### Which of the crystals of the NiAs type comes closest to the wanted elastic constant C13

The goal is an elastic constant C13 of 76.36 GPa, within 4.00 GPa, among 13 crystals of the NiAs type. The candidates are calculated one by one with r2SCAN in VASP 6.6.1.

We start from the mean nearest-neighbour distance of each candidate, which earlier calculations provide, as shown in the following table.

| candidate | mean nearest-neighbour distance (Å) |
|---|---|
| ZrSe | 2.755 |
| IrPb | 2.782 |
| VN | 2.049 |
| PtAs | 2.623 |
| PtPb | 2.808 |
| InAu | 2.830 |
| AlAs | 2.624 |
| HfSe | 2.721 |
| TiAs | 2.604 |
| AuSn | 2.831 |
| TaN | 2.235 |
| AuSi | 2.629 |
| NiSe | 2.485 |

For crystals of the NiAs type, earlier results suggest that the mean nearest-neighbour distance and the elastic constant C13 mostly move in opposite directions, so those with a larger mean nearest-neighbour distance tend to have a lower elastic constant C13. This guides the choice. Starting with TiAs, the elastic constant C13 is 104.01 GPa. The target lies below this value. The next crystal should have a larger mean nearest-neighbour distance, and ZrSe, at 2.755 Å, is chosen. Its result is 88.11 GPa. Because the result is too high, we choose InAu next, whose mean nearest-neighbour distance of 2.830 Å is larger. Its value is 76.34 GPa. With this result the search is complete, as this crystal is the one we set out to find.